To find which of 14 films that contain niobium reaches a density of states near the Fermi level of 0.543 states/eV per atom (within 0.020 states/eV per atom), I ran PBEsol in Quantum ESPRESSO on one candidate after another. I collected the mean nearest-neighbour distance of the candidates from earlier calculations in this table:

```json
[
  {"candidate": "Nb2C(10-10)", "crystal structure": "CdI2 type", "film": "8.1 Å", "mean nearest-neighbour distance (Å)": 2.1360},
  {"candidate": "NbSiC2(11-20)", "crystal structure": "R3m", "film": "9.6 Å", "mean nearest-neighbour distance (Å)": 1.9070},
  {"candidate": "Ta2NbCN2(010)", "crystal structure": "Amm2", "film": "18.3 Å", "mean nearest-neighbour distance (Å)": 2.0666},
  {"candidate": "Nb4C3(11-20)", "crystal structure": "R-3m", "film": "6.2 Å", "mean nearest-neighbour distance (Å)": 2.0829},
  {"candidate": "NbSi2(0001)", "crystal structure": "P6_222", "film": "10.9 Å", "mean nearest-neighbour distance (Å)": 2.5716},
  {"candidate": "NbMnAs2(11-20)", "crystal structure": "P-3m1", "film": "5.1 Å", "mean nearest-neighbour distance (Å)": 2.4411},
  {"candidate": "TiNbRu2(110)", "crystal structure": "P4/mmm", "film": "4.3 Å", "mean nearest-neighbour distance (Å)": 2.5406},
  {"candidate": "NbGeSb(100)", "crystal structure": "P4/nmm", "film": "9.2 Å", "mean nearest-neighbour distance (Å)": 2.7061},
  {"candidate": "HfTaNbC3(010)", "crystal structure": "Imm2", "film": "4.5 Å", "mean nearest-neighbour distance (Å)": 2.1587},
  {"candidate": "Nb4N3(100)", "crystal structure": "I4/mmm", "film": "8.7 Å", "mean nearest-neighbour distance (Å)": 2.1185},
  {"candidate": "NbAl3(100)", "crystal structure": "–", "film": "8 Å, Al at the surface", "mean nearest-neighbour distance (Å)": 2.6833},
  {"candidate": "NbCu(10-10)", "crystal structure": "NiAs type", "film": "13.8 Å", "mean nearest-neighbour distance (Å)": 2.3984},
  {"candidate": "Nb2CrCN2(001)", "crystal structure": "Immm", "film": "18.4 Å", "mean nearest-neighbour distance (Å)": 2.0895},
  {"candidate": "NbP(11-20)", "crystal structure": "WC type", "film": "4.9 Å", "mean nearest-neighbour distance (Å)": 2.4800}
]
```

I chose the next candidate using a trend from earlier results: for films that contain niobium, a larger mean nearest-neighbour distance mostly means a higher density of states near the Fermi level. The first candidate is Nb2CrCN2(001), and its density of states near the Fermi level comes out as 0.481 states/eV per atom. To bring the value up, Nb2C(10-10) is chosen for its larger mean nearest-neighbour distance (2.1360 Å). Result: 0.879 states/eV per atom. Since the value is too high, the next choice is Nb4N3(100), whose mean nearest-neighbour distance is smaller at 2.1185 Å. The result is 0.578 states/eV per atom. Short answer: I didn't find one. Based on the results so far and the rule behind the search, the crystal should have a mean nearest-neighbour distance between 2.0895 Å and 2.1185 Å, and I have no untried candidate in that range. For reference, the closest was Nb4N3(100) with 0.578 states/eV per atom.